Among 8 crystals that contain lead, we seek one whose density of states near the Fermi level is 0.29 states/eV per atom, to within 0.01 states/eV per atom. Runs in GPAW with SCAN give the density of states near the Fermi level candidate by candidate. All structures were relaxed with rev-vdW-DF2 before these calculations.

For every candidate, the mean atomic mass is known in advance:

| candidate | structure | mean atomic mass (u) |
|---|---|---|
| Ge2Pb2Se3S3 | C2/m | 89 |
| Ge2Sn2Pb3C3 | P3m1 | 104 |
| Si3Ge2PbC2 | P3m1 | 58 |
| GePb4C3 | Pmm2 | 117 |
| SiPb3C2 | P3m1 | 112 |
| WPbSe4 | P2/m | 118 |
| Ge2SnPbTe5 | P3m1 | 123 |
| AuPb2SbTe5 | P3m1 | 152 |

Among crystals that contain lead, earlier results show that a higher mean atomic mass mostly goes with a higher density of states near the Fermi level. This guides the choice.

We start with Ge2Sn2Pb3C3. Its density of states near the Fermi level comes out as 0.21 states/eV per atom.

The value is too low. Next comes GePb4C3, with a higher mean atomic mass of 117 u, and it gives 0.42 states/eV per atom.

By a straight line through the last two results, the target lies near a mean atomic mass of 109 u. Closest among those left is SiPb3C2 with 112 u, and it gives 0.29 states/eV per atom.

This is the crystal sought. The search takes three runs in all.